For Y2ScInN4 (C2/m) I wanted the biaxial strain in the (100) plane at which the static permittivity reaches 50, within 1. I searched for it with PBE calculations in VASP. The settings are limited to -1, 0, +1 and +2 %, so any run has to use one of them.

At 0 %, the first run gave 55. The result lies above the target, but one run says nothing about the direction, so I added a run at +1 %. That gave 61. Drawing a straight line through the last two results, I expected the target near −0.8 %. The closest setting I could use was −1 %, which gave 50. Since this lies within the tolerance, no further runs were needed. The search took three runs in total.

For reference, here are all of these runs in the order they were carried out.

| strain (%) | static relative permittivity |
|---|---|
| 0 | 55 |
| 1 | 61 |
| −1 | 50 |